Question: at which share of Sb replaced by P does Ga3Sb2As (Cmc2_1) reach a mean nearest-neighbour distance of 2.37 Å, to within 0.01 Å? The answer comes from PBEsol calculations run in the unnamed code. The available runs cover 0, 25, 50, 75 and 100 %, and nothing in between or beyond.

The search begins at 25 %, with a result of 2.47 Å.

This is too high. A single run can't tell us which way to move, so the next run is at 0 %, giving 2.52 Å.

A straight line through the last two runs reaches the target at about 75 %. The nearest available setting is 75 %, which gives 2.39 Å.

That moved toward the target but fell short, so we continue to 100 % and get 2.37 Å.

This is close enough to the target of 2.37 Å, and the search ends after four runs.

Below is every run from this entry, sorted by when it was made.

| share replaced (%) | mean nearest-neighbour distance (Å) |
|---|---|
| 25 | 2.47 |
| 0 | 2.52 |
| 75 | 2.39 |
| 100 | 2.37 |